# Searching films with (100) faces for a target ionisation energy

Which of 11 films with (100) faces has an ionisation energy of 6.0 eV, within 0.1 eV? Each candidate is calculated in turn. The calculations use HSE06 in VASP 6.6.1. The crystal structures were relaxed beforehand with PBEsol.

The band gap of every candidate is known from earlier calculations. It is listed below.

```
candidate,crystal structure,film,band gap (eV)
Pb3Se2S(100),Immm,8.5 Å,1.7
LaTaSi2O8(100),I-4m2,3.4 Å,3.3
Mg3TeSeS(100),Imm2,6.4 Å,3.0
Rb2CdCl4(100),I4/mmm,13.0 Å,4.5
SiSn(100),Imm2,"8.4 Å, H-capped",1.7
Al4GaAs5(100),I-4,9.0 Å,1.1
In3SbP2(100),I-4m2,4.3 Å,1.8
PdSeS(100),Pca2_1,11.5 Å,0.6
Al5As3P2(100),I-4m2,7.9 Å,1.8
NbAs(100),I4_1md,3.4 Å,0.2
In3Sb2As(100),I-4m2,9.1 Å,1.3
```

Earlier results cover films with (100) faces. In them, a higher ionisation energy usually accompanies a larger band gap. That trend guides which candidate comes next.

First candidate: SiSn(100). The calculation gives 4.9 eV. The value falls short. A larger band gap should help. LaTaSi2O8(100) has 3.3 eV and gives 7.7 eV. Too high. The next pick is In3SbP2(100), whose band gap is smaller, at 1.8 eV. The result is 5.1 eV. The result is too low. Next comes Mg3TeSeS(100), with a larger band gap of 3.0 eV. Its value is 6.0 eV. That is the crystal looked for. No further candidates are needed.